# Looking among crystals that contain germanium for one with a given elastic constant C11

Among 11 crystals that contain germanium, which one reaches an elastic constant C11 of 99.2 GPa, within 9.0 GPa? Candidates are calculated one by one with MACE-MPA-0 in MACE. Earlier calculations give the volume per atom of every candidate, listed below.

<table>
<tr><th>candidate</th><th>volume per atom (Å³)</th></tr>
<tr><td>Co4PtGe (P-6m2)</td><td>12.5</td></tr>
<tr><td>NiPd2RuGe2 (P-6m2)</td><td>14.1</td></tr>
<tr><td>WMoSi2Ge2 (P4mm)</td><td>14.4</td></tr>
<tr><td>SiGe2Sn (P-4m2)</td><td>25.0</td></tr>
<tr><td>CuGeBiSe (R3m)</td><td>26.7</td></tr>
<tr><td>ZnIn2GeO6 (P-6m2)</td><td>12.5</td></tr>
<tr><td>HfGeO4 (P-42_1m)</td><td>11.1</td></tr>
<tr><td>HfCo2Ge (P4/mmm)</td><td>14.0</td></tr>
<tr><td>ZrCo6Si3Ge3 (P-6m2)</td><td>12.8</td></tr>
<tr><td>MnPtGe (P4_2/mmc)</td><td>18.1</td></tr>
<tr><td>Ti4SiGe (P-6m2)</td><td>15.5</td></tr>
</table>

For crystals that contain germanium, earlier results suggest that a larger volume per atom usually comes with a lower elastic constant C11, so the choice follows that trend. Starting with Co4PtGe, the result is 317.3 GPa. Too high. Moving to a larger volume per atom, the next candidate is SiGe2Sn at 25.0 Å³, giving 88.8 GPa. The value falls short, so the choice falls on MnPtGe, which has a smaller volume per atom of 18.1 Å³. It gives 146.1 GPa. After three runs, I have to report no hit. The guiding rule, together with what the runs gave, puts the volume per atom of the wanted crystal between 18.1 Å³ and 25.0 Å³, with 99.2 GPa as the aim. No candidate left untried falls there. Nearest was SiGe2Sn, with 88.8 GPa.